# A target shear modulus among crystals that contain arsenic

The question: which of 11 crystals that contain arsenic has a shear modulus of 20 GPa, within 4 GPa? The shear modulus is calculated with PBE in VASP, one candidate at a time.

Previous calculations already give one property for each candidate. That property is the volume per atom. The table shows it.

```json
[
  {"candidate": "Al4SbAs3 (R3m)", "volume per atom (Å³)": 25.1},
  {"candidate": "Al2GaIn2As5 (R3m)", "volume per atom (Å³)": 25.9},
  {"candidate": "GaInAsP (Pmm2)", "volume per atom (Å³)": 25.0},
  {"candidate": "Al2GaAs2P (I-4m2)", "volume per atom (Å³)": 22.7},
  {"candidate": "Al3AsP2 (I-4m2)", "volume per atom (Å³)": 21.7},
  {"candidate": "Li2TaAsO6 (P4/m)", "volume per atom (Å³)": 10.5},
  {"candidate": "Ga2AsP (P3m1)", "volume per atom (Å³)": 22.2},
  {"candidate": "Ga2AsP (R3m)", "volume per atom (Å³)": 22.3},
  {"candidate": "Ga2In3Sb2As3 (R3m)", "volume per atom (Å³)": 29.9},
  {"candidate": "Ga2In3Sb4As (R3m)", "volume per atom (Å³)": 32.5},
  {"candidate": "OsAs2 (Pnnm)", "volume per atom (Å³)": 17.4}
]
```

Earlier results for crystals that contain arsenic show a trend. Those with a larger volume per atom mostly have a lower shear modulus. We use this to guide the choice.

1. The search begins with Ga2AsP (P3m1), which gives 45 GPa.
2. Too high. The next choice is Al2GaIn2As5, whose volume per atom is larger, at 25.9 Å³. Its result is 32 GPa.
3. Linear estimate from the last two results: volume per atom about 29.3 Å³. Closest remaining candidate Ga2In3Sb2As3 (29.9 Å³) gives 25 GPa.
4. We are above the target. We pick a crystal with a larger volume per atom. That is Ga2In3Sb4As, with 32.5 Å³, and it gives 20 GPa.

This is the crystal we were looking for. Its result matches the target, 20 GPa.